Which share of Ta replaced by V gives TaN (WC type) a density of states near the Fermi level of 0.044 states/eV per atom, within 0.008 states/eV per atom? Each run is an r2SCAN calculation in the unnamed plane-wave code. Only the settings 0, 33.3, 66.7 and 100 % are open for runs.

First run at 66.7 %: 0.137 states/eV per atom. Too high. One run does not show which way to go, so a second run is made at 0 %: 0.039 states/eV per atom. Result at 0 %: 0.039 states/eV per atom, which meets the target.